# Which biaxial strain in the (001) plane gives SrCu2O3 (Cmmm) the wanted density

At which biaxial strain in the (001) plane does the density of SrCu2O3 (Cmmm) reach 5.410 g/cm³, within 0.010 g/cm³? We answer this with SevenNet-l3i5 calculations in SevenNet 0.13.0. Runs are possible only at -3, -2, -1 and 0 %, so the answer is limited to these settings.

A first run at 0 % yields 5.344 g/cm³.

So far the result is too low. It is known that stretching a crystal usually lowers its density. This points to −1 % as the next setting, which yields 5.416 g/cm³. The result is close enough to 5.410 g/cm³, and no further runs are needed.